For Si (I4/mmm), I searched for the share of Si replaced by Ge that sets its lattice parameter a to 6.9446 Å, within 0.0100 Å, using r2SCAN in VASP. I could only run the calculations at 0, 25, 62.5, 87.5 and 100 %, so the answer has to come from those settings.

I started at 87.5 % and got 6.9026 Å.

Since the value is too low and one run cannot show the direction, I added a run at 100 %. It gives 6.9435 Å. That is close enough to the target of 6.9446 Å, so the search ends after two runs.